**Identification of a crystal with a given mean nearest-neighbour distance among crystals that contain niobium**

Calculations with WC in SIESTA are made, one candidate after another, to find which of 13 crystals that contain niobium reaches a mean nearest-neighbour distance of 2.1297 Å within 0.0200 Å. The following table gives the mean atomic mass of every candidate, which is available beforehand:

| candidate | structure | mean atomic mass (u) |
|---|---|---|
| TiNb3O8 | C222 | 38 |
| TaNb2VN4 | Pmm2 | 59 |
| KLiNb2O6 | R3 | 33 |
| TiNb7N8 | P2/m | 51 |
| BaNbO3 | cubic perovskite | 56 |
| Sr2ScNbO6 | I4/m | 41 |
| TiNbMoSi6 | P2 | 45 |
| SrCaNb2O6 | P4/mmm | 41 |
| HfNb7N8 | P2/m | 59 |
| Ta3Nb2C5 | C2/m | 79 |
| TiNbN2 | Imma | 42 |
| TiNbW2Si4 | Pmm2 | 78 |
| NbReB | Fmmm | 97 |

The selection is guided by a trend found earlier for crystals that contain niobium: those with a higher mean atomic mass tend to have a larger mean nearest-neighbour distance. The search begins with Ta3Nb2C5. Its mean nearest-neighbour distance is calculated to be 2.2202 Å. As the result exceeds the target, the next candidate should have a lower mean atomic mass. TiNbW2Si4, with 78 u, gives 2.5989 Å. The result for TiNbW2Si4 moved away from the target, contrary to the rule of thumb. The mean atomic mass is therefore not the only factor, and the search continues. Since the value is too high, KLiNb2O6 is calculated next, its mean atomic mass (33 u) being lower. The result is 2.0014 Å. According to a linear estimate, a mean atomic mass of approximately 43 u should meet the target. The nearest of the remaining crystals is TiNbN2, whose mean atomic mass is 42 u, and the calculation gives 2.1366 Å. Since this result is within the tolerance, the crystal in question is the one looked for.